# What strain along [010] under uniaxial stress gives Co2Rh (C2/m) the density we are after

We set out to find which strain along [010] under uniaxial stress gives Co2Rh (C2/m) a density of 10.203 g/cm³, within 0.020 g/cm³, by calculating with PET-OMat-S in UPET. Only certain settings are open to the calculations here, namely -3, -2, -1 and 0 %.

We begin at 0 %, which yields 10.126 g/cm³.

So far the value is too low. Since stretching a crystal usually lowers its density, the next setting to try is -2 %, which gives 10.333 g/cm³.

Drawing a straight line through the two most recent results puts the target near -0.7 %. We run at -1 %, the closest setting on offer, and get 10.214 g/cm³.

Close enough to the target of 10.203 g/cm³, that result ends the search.